Objective: the shear strain ε_xy at which Na (bcc) has a shortest interatomic distance of 3.595 Å, to within 0.002 Å. Method: PBE as implemented in the unnamed plane-wave code. Calculations are available only at the following settings: 0, +0.29, +0.57, +0.86, +1.14, +1.43, +1.71 and +2 %.

At +1.43 %, the initial calculation yields 3.602 Å.

The result is above the target. A single run does not indicate the direction, so +1.14 % is tested next, giving 3.609 Å.

From a straight line through the last two runs, the target lies at about +1.72 %. The run at +1.71 %, the closest available setting, gives 3.595 Å.

This lies within the tolerance, and the search ends.